### Search over biaxial strain in the (010) plane for a chosen volume per atom of IrRu3 (Pmm2)

For IrRu3 (Pmm2), the biaxial strain in the (010) plane that gives a volume per atom of 14.029 Å³, within 0.030 Å³, is sought with r2SCAN calculations in VASP. Only the settings -1.5, -0.75, 0, +0.75 and +1.5 % are available for runs.

At +0.75 %, the result is 13.873 Å³.

It is known that stretching a crystal usually gives it more volume. With the current value too low, the next setting is +1.5 %, giving 14.023 Å³. That meets the target of 14.029 Å³ within tolerance. The search stops here, after two runs.